We search for the pressure that gives Hf2GeSnO8 (Cmm2) a volume per atom of 11.824 Å³ within 0.020 Å³. The volume per atom is calculated with PET-OMat-S in UPET. Only the settings 0, 2, 4, 6 and 8 GPa are available for calculation.

At 0 GPa, the first run yields 11.934 Å³. The last result was too high. The relevant physical fact is that pressure lowers the volume per atom. Accordingly, 2 GPa was chosen next. This run gave 11.814 Å³. The deviation from 11.824 Å³ is within the tolerance. In total, the search took two runs. Interpolating between the runs, the exact target of 11.824 Å³ lies at about 1.83 GPa.